In2S3 (Cc): solving for the share of S replaced by Se that yields a given band gap

At what share of S replaced by Se does In2S3 (Cc) reach a band gap of 1.62 eV, to within 0.03 eV? To find out, we run PBE+D3 calculations in GPAW 26.7.0 at several settings. The geometries going into these calculations come from a prior relaxation with PBEsol. Only the following settings are available for runs: 0, 33.3, 66.7, 83.3 and 100 %.

Our first setting is 33.3 %, which gives 1.50 eV.
This is too low. To find out which way the value moves, we make a second run at 66.7 % and get 1.19 eV.
We reverse the direction of the search and run at 0 %. There the value is 1.64 eV.
That is close enough to 1.62 eV, and the search ends after three runs.